# Choosing the biaxial strain in the (001) plane for a desired strain normal to the plane in InP (zinc blende)

The strain normal to the plane of InP (zinc blende) depends on the biaxial strain in the (001) plane, and the task is to find the setting at which it equals -1.8 % within 0.4 %. All calculations use Vashishta in LAMMPS. Runs can be carried out only at -3, -1.5, +1.5 and +3 %, so the answer has to be found among these settings.

Starting at -1.5 %, the calculation returns 1.7 %.

So far the value is too high. Since a crystal that is stretched in a plane usually gets thinner across it, the next setting should lie on the side that corrects this, and +1.5 % was chosen. It gave -1.7 %.

This is within the tolerance, and the search ends here after two runs.